### Pressure as a control parameter for the lattice parameter c of Si2Ge3Sn2C (R3m)

For Si2Ge3Sn2C (R3m), the pressure is sought at which the lattice parameter c comes to 39.3162 Å, with a tolerance of 0.0200 Å. The runs are PBEsol calculations performed in SIESTA. Within the present scheme, calculations are possible exclusively at 0, 1, 2 and 3 GPa.

A first calculation at 0 GPa gives 39.5634 Å. The current value is too high. It is known that pressure usually shortens the lattice parameters. The search therefore moves to 1 GPa, which yields 39.4224 Å. Linear estimation from the last two results places the target near 1.8 GPa. The closest setting available is 2 GPa, where the value is 39.3119 Å. The result is within the tolerance, so the search is complete after three runs.